The task is to find which of 11 crystals of space group P6/mmm that contain sulfur has a density of 5.73 g/cm³, within 0.10 g/cm³. The density is calculated one candidate at a time with PBE in VASP. For each candidate, the mean atomic mass is already known, as listed below.

```
candidate  mean atomic mass (u)
Be3Pd2S                      45
Mo2Se2S                      76
LiWS3                        57
Li2SiS3                      23
GaSi3S2                      36
Lu2Al3S                      77
ZrS2                         52
Cd2S                         86
NbInS4                       56
K5AgS3                       44
BeCd3S2                      68
```

A helpful pattern from earlier work on crystals of space group P6/mmm that contain sulfur is that those with a higher mean atomic mass mostly have a higher density. We can use that to decide which candidate to try.

1. For the first run I took LiWS3, and the result is 5.08 g/cm³.
2. Too low, so the next choice is a crystal whose mean atomic mass is higher. That is Mo2Se2S, at 76 u, and it comes out at 5.09 g/cm³.
3. This is less than the target, which points toward a higher mean atomic mass. Cd2S, with 86 u, gives 6.00 g/cm³.
4. From a linear estimate based on the last two results, a mean atomic mass of about 83 u is needed. Among the remaining crystals Lu2Al3S, at 77 u, is nearest to that. It gives 5.69 g/cm³.

This is close enough to the target of 5.73 g/cm³, so the search ends here, after four runs.